Finding a target minimum direct gap within crystals of space group Pmm2

The task is to find, among 12 crystals of space group Pmm2, a crystal whose minimum direct gap is 0.87 eV, within 0.20 eV. Each candidate is calculated in turn with mBJ as implemented in VASP 6.6.1. Relaxation of the crystal structures had been carried out earlier, with PBEsol.

The table below lists the known mean atomic mass of every candidate.

```
candidate	mean atomic mass (u)
Cd2Hg2Te2SeS	124.0
Sr2ZrTiO6	41.0
SrMgZrHfO6	47.8
Mg3ZnO4	25.3
CaMgAsI	66.6
CaTi2SnO6	35.1
GaTlAsP	95.0
Sc2AlInN4	36.0
Al3InAs2P2	50.9
SrCaTi2O6	31.9
ZrSnPb2O6	72.0
BaZr2PbO6	62.3
```

For crystals of space group Pmm2, earlier results indicate that the minimum direct gap is mostly smaller when the mean atomic mass is higher. The search makes use of this. The first candidate is BaZr2PbO6, with a minimum direct gap of 4.39 eV. Since the result is too high, the next candidate should have a higher mean atomic mass. We choose Cd2Hg2Te2SeS, with 124.0 u, and obtain 0.76 eV. With this result, the crystal sought has been found, after two runs in total.